### Searching crystals that contain barium for a target volume per atom

The aim is to find, among 10 crystals that contain barium, one whose volume per atom comes to 18.37 Å³, within 0.90 Å³. I ran PBE in VASP for one candidate at a time.

The mean atomic mass of each candidate was already known. I list it below.

```
candidate	mean atomic mass (u)
BaCd3Se4 (Pm-3m)	98.8
BaBr (CsCl type)	108.6
BaAgF3 (P6/mmm)	60.4
CsBa3C3 (Pm-3m)	83.0
BaTa3 (Cu3Au type)	170.0
BaTiO3 (P4/mmm)	46.6
BaCaSe3 (cubic perovskite)	82.9
BaTl4S4 (P6mm)	120.3
BaIn3P3 (Pm-3m)	82.1
Ba4AlAs (F-43m)	108.5
```

I chose candidates using a trend from earlier results for crystals that contain barium. Within this group, a higher mean atomic mass is mostly accompanied by a larger volume per atom. For the first candidate, CsBa3C3, I obtained 34.69 Å³. To bring the value down, I turned to a crystal with a lower mean atomic mass. That was BaTiO3, at 46.6 u, which gave 13.12 Å³. A linear estimate from the last two results points to a mean atomic mass of about 55.5 u. Among those left, BaAgF3 with 60.4 u comes closest, and its result was 30.51 Å³. After three runs, I stopped the search without a match. Judging from the results so far and the rule that guided the search, the wanted crystal should have a mean atomic mass between 46.6 u and 60.4 u, but none of the untried candidates lies in that range. The closest result was that of BaTiO3, at 13.12 Å³.